For BaMoP2O8 (C2/m), the volume per atom depends on the strain along [001] under uniaxial stress. The aim is to find the setting that gives 14.422 Å³ within a tolerance of 0.010 Å³, and PBEsol calculations in VASP 6.6.1 are used for this. Calculations can be carried out at the following settings only: -2, -1, 0, +1 and +2 %.

At 0 %, the calculation yields 14.275 Å³. The next setting is fixed by the observation that stretching a crystal usually gives it more volume. As the present value is too low, the run is made at +1 %. It gives 14.345 Å³. A straight-line estimate from the last two runs gives approximately +2.1 %. The nearest possible setting, +2 %, is taken, and a value of 14.417 Å³ results. Since this lies within the tolerance, no further run is needed.